This section looks for a crystal among 12 crystals of space group P6_3/mmc whose volume per atom is 9.17 Å³, give or take 1.00 Å³. Candidates are calculated one by one with PBEsol in VASP 6.6.1.

We already know the mean atomic mass of each candidate, collected in the table below.

| candidate | mean atomic mass (u) |
|---|---|
| LiF | 13.0 |
| Ti3Si | 42.9 |
| KI | 83.0 |
| Sc2Al | 39.0 |
| Cr2AlC | 35.7 |
| Ca | 40.1 |
| KCl | 37.3 |
| GaN | 41.9 |
| Lu2Tl | 184.8 |
| KBr | 59.5 |
| KF | 29.0 |
| AgCl | 71.7 |

Looking at earlier results for crystals of space group P6_3/mmc, a higher mean atomic mass usually comes with a larger volume per atom. The search makes use of this.

1. Starting with KF, the calculation gives 22.73 Å³.
2. That is too high, so we turn to a crystal with a lower mean atomic mass: LiF, whose mean atomic mass is 13.0 u. It gives 9.38 Å³.

So this crystal is the one sought, found in two runs.